## Screening crystals of three elements by band gap

Which of 10 crystals of three elements has a band gap of 3.63 eV, within 0.20 eV? We calculate the band gap for one candidate at a time, with PBE0@PBE in GPAW 26.7.0. Before these calculations we relax all structures with PBEsol. The mean atomic mass of every candidate is already known. The table lists it.

```
candidate         structure  mean atomic mass (u)
AlHO2                  Pnma                  15.0
AlGa5As6               P3m1                  68.8
CaMgO2                 R-3m                  24.1
SnPbO3     cubic perovskite                  74.8
HfSi2N4                  Pm                  41.5
Rb3Sb2Cl9              P321                  58.5
Si2SnC3              Cmc2_1                  35.2
Ba2PbO4              I4/mmm                  78.0
GaAlSb2               P-4m2                  85.1
YIn2N3                 Immm                  60.1
```

Among crystals of three elements, a higher mean atomic mass mostly goes with a smaller band gap, as earlier results show. This guides our next pick. The search begins with AlHO2, at a band gap of 8.58 eV. Too high. AlGa5As6 has a higher mean atomic mass, 68.8 u. Its result is 1.99 eV. A straight line through the last two results puts the target at a mean atomic mass of about 55.4 u. Rb3Sb2Cl9 comes nearest among those left, with 58.5 u. It gives 3.63 eV. That matches the target of 3.63 eV, and we stop here after three runs.